There are 13 candidates, all crystals that contain zinc. The goal is a band gap of 0.749 eV, with a tolerance of 0.100 eV. Calculations use PBE+D3(BJ) in CP2K, one crystal at a time. The structures were relaxed beforehand with PBEsol. Below, each candidate appears with its known mean atomic mass.

| candidate | structure | mean atomic mass (u) |
|---|---|---|
| ZnSe2 | Pa-3 | 74.4 |
| Sr2ZnN2 | I4/mmm | 53.7 |
| Zn2SiGeN4 | Pc | 35.9 |
| Zn7CdTe2S6 | P3m1 | 63.6 |
| ZnS | wurtzite | 48.7 |
| MgZn2Cd2O5 | Cm | 46.0 |
| Zn3CdO4 | P3m1 | 46.6 |
| ZnCO3 | R-3c | 25.1 |
| SrZn2Ag | P4/mmm | 81.6 |
| Zn2Al2GaInO8 | C2/m | 35.5 |
| ZnS | P6_3mc | 48.7 |
| Mg5Zn3Se8 | R3m | 59.3 |
| MgZnGeO4 | Imma | 32.3 |

Earlier results for crystals that contain zinc show a trend. Those with a higher mean atomic mass mostly have a smaller band gap. This guides the choice.

1. First up: Mg5Zn3Se8, with a calculated band gap of 0.165 eV.
2. That is too low. The next candidate has a lower mean atomic mass: ZnS (wurtzite), at 48.7 u. It gives 2.237 eV.
3. Fitting a straight line to the last two points gives a mean atomic mass of about 56.3 u. Sr2ZnN2, at 53.7 u, is the nearest match left. It yields 0.834 eV.

This crystal fits the requirement. No further candidates are needed.